## Crystals that contain antimony: selection by bulk modulus

The aim is to find, among 16 crystals that contain antimony, one with a bulk modulus of 64.39 GPa to within 4.00 GPa. Candidates are calculated one after another using PBE+D3(BJ) in SIESTA 5.4.2. The following table lists the mean nearest-neighbour distance of each candidate, known from earlier calculations.

```
candidate     structure  mean nearest-neighbour distance (Å)
GaSb        zinc blende                                 2.67
BiSbI6               R3                                 3.06
Al2SbAs            P3m1                                 2.53
Al2SbAs           P-4m2                                 2.54
In4SbAsP2         P-42m                                 2.63
Ga2InSbAs2         P3m1                                 2.57
InSb        zinc blende                                 2.85
Ba2InSbO6        P4/mmm                                 2.22
Na6BiSb           P-6m2                                 3.09
AlSb        zinc blende                                 2.68
GaIn4Sb3P2          R3m                                 2.64
In2SbP            P-4m2                                 2.66
CsHgSb         P6_3/mmc                                 3.21
Ba2LaSbO6          C2/m                                 2.22
GaInSb2           P-4m2                                 2.73
Ga2SbAs           P-4m2                                 2.55
```

Previous results show a trend within crystals that contain antimony: a larger mean nearest-neighbour distance mostly goes with a lower bulk modulus. The search uses this to choose. First in line is Ga2InSbAs2. Its calculated bulk modulus is 52.66 GPa. The value is below the target. Moving to a smaller mean nearest-neighbour distance, the search turns to Al2SbAs (P3m1) (2.53 Å), which gives 61.63 GPa. The result matches the target of 64.39 GPa within the tolerance, so this is the crystal that was looked for.